## Screening crystals of space group P6_3/mmc that contain hydrogen by volume per atom

Among 13 crystals of space group P6_3/mmc that contain hydrogen, I looked for one with a volume per atom of 14.8 Å³, within 0.5 Å³. I calculated the volume per atom with PBE in VASP, one candidate at a time.

Each candidate is listed below with its mean atomic mass, known in advance.

| candidate | mean atomic mass (u) |
|---|---|
| CaH | 20.54 |
| BeH | 5.01 |
| NaH3 | 6.50 |
| Sn3H | 89.28 |
| InHgH3 | 63.69 |
| LiH3 | 2.49 |
| Mo3H | 72.21 |
| MgH | 12.66 |
| Ti2H | 32.25 |
| ScGeH | 39.53 |
| GaH3 | 18.19 |
| Hf2H | 119.33 |
| H | 1.01 |

In my earlier results for crystals of space group P6_3/mmc that contain hydrogen, those with a higher mean atomic mass mostly also have a larger volume per atom. I used this to guide the choice, but only within crystals of space group P6_3/mmc that contain hydrogen.

1. The first candidate was MgH. Its volume per atom came out as 12.6 Å³.
2. To bring the value up, I turned to a crystal with a higher mean atomic mass. That was Ti2H, at 32.25 u, which gave 12.0 Å³.
3. Against the rule of thumb, Ti2H took the value further from the target. The mean atomic mass evidently does not decide everything, but I continued the search. To bring the value up, I turned to a crystal with a higher mean atomic mass. That was InHgH3, at 63.69 u, which gave 23.8 Å³.
4. The last two results place the target at a mean atomic mass of about 39.71 u on a straight line. Nearest among the remaining crystals is ScGeH (39.53 u), which gave 14.5 Å³.

That is the crystal I was looking for: ScGeH, with 14.5 Å³, found in four runs.